We want to find the biaxial strain in the (11-20) plane at which the mean nearest-neighbour distance of GaIn5N6 (P3m1) comes to 2.1023 Å, to within 0.0020 Å, using PET-MAD-S 1.6 calculations in UPET 0.3.1. The available settings are -1.5, 0, +1.5 and +3 %, and any answer must come from this list.

At +1.5 %, the starting point, the result is 2.1112 Å. Our current value was too high. Physics helps here: stretching a crystal usually moves its atoms apart. That fixes the side of the next setting, -1.5 %, and the run there gave 2.0888 Å. A straight line through the last two runs reaches the target at about +0.3 %. The nearest setting available is 0 %, and it gives 2.1015 Å. That meets the target of 2.1023 Å within the tolerance, which ends the search after three runs.